To find the biaxial strain in the (001) plane at which Rb3Ge3I6Br2Cl (Cm) has a mean nearest-neighbour distance of 2.871 Å (within 0.001 Å), I did a series of MACE-MPA-0+D3(BJ) runs with MACE 0.3.16. We can run at -1.5, -0.75, 0, +0.75 and +1.5 %, but not at anything in between or beyond those.

To begin with I did a run at 0 % and got 2.863 Å. Because stretching a crystal usually moves its atoms apart, a value that is too low tells you which side of the range to search. I therefore went to +1.5 % and got 2.871 Å. That falls within the tolerance, so no further runs were needed.